The task is to pick out, among 10 crystals that contain silicon, one with a bulk modulus of 175.01 GPa, within 2.00 GPa. Each candidate is calculated in turn with GFN1-xTB in tblite.

Earlier calculations already provide the mean nearest-neighbour distance of each candidate, listed in the table below.

| candidate | mean nearest-neighbour distance (Å) |
|---|---|
| Si5SnC2 (Amm2) | 2.0992 |
| Si9Ge5 (Cm) | 2.4417 |
| Si5GeSn2 (Amm2) | 2.4468 |
| SiGe3Sn2 (Cm) | 2.4935 |
| Si5Sn (P2_1/m) | 2.4219 |
| Si5Sn3 (P-4m2) | 2.5289 |
| SiGe (Pmna) | 2.4421 |
| Si5Sn3 (Pmm2) | 2.4781 |
| SiGe6Sn3 (R3m) | 2.5191 |
| Si3Ge5Sn2C10 (C2) | 1.9610 |

Past results for crystals that contain silicon suggest that a larger mean nearest-neighbour distance mostly comes with a lower bulk modulus. The search leans on that tendency when picking candidates.

First in line is SiGe6Sn3, with a calculated bulk modulus of 65.74 GPa. That is too low, so the next candidate should have a smaller mean nearest-neighbour distance: Si3Ge5Sn2C10, with 1.9610 Å. It gives 175.77 GPa. This result is close enough to the target of 175.01 GPa, which makes this crystal the one sought.